**Screening crystals that contain phosphorus by effective hole mass**

Using VASP 6.6.1 with PBE, we calculate the effective hole mass of 9 crystals that contain phosphorus, one at a time, looking for a value of 0.49 mₑ within 0.01 mₑ. The following table gives the minimum direct gap for each candidate, as found in earlier calculations.

| candidate | minimum direct gap (eV) |
|---|---|
| La2ZnP2Te (P-6m2) | 1.6 |
| AlGa2SbP2 (I-4m2) | 0.4 |
| Al4AsP3 (Cm) | 1.7 |
| K2Pb2SbP (P3m1) | 0.3 |
| Al3In3AsP5 (Pmm2) | 1.2 |
| CdP2 (Pna2_1) | 1.7 |
| Y2Mg3P4 (P-43m) | 1.8 |
| Al4SbAs2P (Cm) | 1.0 |
| Al7Sb4P3 (Imm2) | 0.7 |

To guide the choice, we rely on earlier results for crystals that contain phosphorus: where the minimum direct gap is larger, the effective hole mass is mostly larger as well. First, Y2Mg3P4 is calculated, giving an effective hole mass of 0.57 mₑ. Too high. A smaller minimum direct gap should help, so La2ZnP2Te is next, with a minimum direct gap of 1.6 eV. It gives 0.49 mₑ. This is the crystal we were looking for, so the search stops here.